Locating a desired volume per atom among crystals of space group Pm that contain phosphorus

I searched 16 crystals of space group Pm that contain phosphorus for a volume per atom of 22.46 Å³ within 0.40 Å³. The volume per atom of each candidate was computed individually with PET-OMat-S in UPET. The following table gives the known mean atomic mass for every candidate.

```
candidate     mean atomic mass (u)
Sc3B5As7P                    46.52
FeMoPbP                      97.49
Sc3B5AsP7                    30.04
Al3In5Sb6P2                  90.47
Ga4AsPN2                     51.60
AlGa2In3P6                   58.06
Al2AsP                       39.96
In2B2AsPN2                   48.15
CeYZn2Cu2P4                  61.08
Al2Ga4As3P3                  54.21
Al2InBP4                     37.94
Al4Ga2Sb3P3                  58.80
AlGaIn2As2P2                 67.27
Ga8As3P5                     58.59
Al8GaInP10                   35.51
Ga2In2As3P                   78.10
```

Earlier results show a tendency among crystals of space group Pm that contain phosphorus: a higher mean atomic mass mostly goes with a larger volume per atom. This served as a guide for the choice. I began with In2B2AsPN2, which gave 14.68 Å³. With the result too low, a higher mean atomic mass was called for, and Ga2In2As3P (78.10 u) came next, giving 25.76 Å³. I estimated the required mean atomic mass at about 69.18 u with a straight line through the last two points. AlGaIn2As2P2, at 67.27 u, was the closest match left and gave 24.92 Å³. This is too high, so I turned to a crystal with a lower mean atomic mass: AlGa2In3P6, whose mean atomic mass is 58.06 u. It gave 23.51 Å³. From the last two results, a linear estimate pointed to a mean atomic mass of about 51.20 u. Among the remaining candidates, Ga4AsPN2 was closest, with 51.60 u, and its result was 16.73 Å³. The value was too low. Al2Ga4As3P3 has a higher mean atomic mass (54.21 u) and gave 22.23 Å³. With this result inside the tolerance, this crystal is the one sought, found after six runs.